### Finding the strain along [001] under uniaxial stress that gives Ba2HfTiO6 (Amm2) a chosen density

The task is to find the strain along [001] under uniaxial stress at which the density of Ba2HfTiO6 (Amm2) reaches 7.333 g/cm³, within 0.010 g/cm³. We answer this with PET-OMAD-S calculations in UPET. In this workflow the setting can take the values -2.4, -1.2, 0, +1.2 and +2.4 % and nothing in between.

Our first setting is 0 %. The result is 7.261 g/cm³.

So far the result is too low, and stretching a crystal usually lowers its density. The search therefore moves to −2.4 %, on the side that corrects this, and obtains 7.362 g/cm³.

A linear estimate based on the last two runs points to about −1.7 %. At −1.2 %, the closest setting available, we obtain 7.311 g/cm³.

The workflow stops here and reports that no setting reaches the target. The target of 7.333 g/cm³ lies between the results of the adjacent settings −2.4 % and −1.2 %, and neither is within the tolerance. Of the two, −1.2 % is closer, giving 7.311 g/cm³. A linear estimate between them suggests about −1.7 %.